At which share of Si replaced by Sn does the mean nearest-neighbour distance of SiGe (zinc blende) reach 2.5030 Å, within 0.0100 Å? We answer this with LDA calculations in GPAW. We can run calculations at 0, 25, 50, 75 and 100 %, and at no other settings.

The first run, at 100 %, gives 2.6185 Å. Next came 50 %, which gave 2.4630 Å. It was chosen because the first run, made at the outermost setting, had produced a value that was too high, leaving only the settings on one side. The runs at 50 % and 100 % fall on either side of the target. A run at 75 %, between the two, gives 2.4969 Å. Since this lies within the tolerance, no further runs are needed.